Using PBE in VASP, we search for the share of In replaced by Al at which the volume per atom of In2AsP (Cm) equals 23.5 Å³ to within 0.3 Å³. In answering this, we are restricted to the settings at which a run can be made, namely 0, 25, 62.5, 75 and 100 %.

Starting at 62.5 %, we obtain 24.1 Å³. Since the result is too high and one point does not reveal the direction, we try 100 % next and obtain 22.1 Å³. The straight line through the two most recent runs crosses the target at about 74 %. Taking the closest available setting, 75 %, we find 23.4 Å³. The result therefore lies close enough to the target of 23.5 Å³, and we stop after three runs.